Finding the pressure that gives Fe9Ni2Pt (P4/mmm) the wanted mean nearest-neighbour distance

At which pressure does the mean nearest-neighbour distance of Fe9Ni2Pt (P4/mmm) reach 2.417 Å, within 0.003 Å? We answer this with PBEsol calculations in VASP. The workflow accepts only 0, 5, 10 and 15 GPa as settings, so the answer has to come from this list.

We begin with 15 GPa, which gives 2.393 Å. With the value too low, we turn to 10 GPa, because pressure usually brings the atoms closer together. This run gives 2.415 Å. This lies within the tolerance, so the search stops here after two runs.